## The density of KLuS2 (R-3m) as a function of pressure

We seek the pressure that brings the density of KLuS2 (R-3m) to 4.833 g/cm³. The tolerance is 0.009 g/cm³. Calculations use PBEsol in SIESTA. Calculations are available only at 0, 0.5, 1 and 2 GPa.

We start at 0.5 GPa. This gives 4.851 g/cm³. Because pressure raises the density, a result that is too high points to 0 GPa. That setting gives 4.804 g/cm³. No setting meets the tolerance. The target of 4.833 g/cm³ lies between the results for 0 GPa and 0.5 GPa, two neighbouring settings. The closer one is 0.5 GPa, with 4.851 g/cm³. A straight line between the two results reaches the target near 0.31 GPa.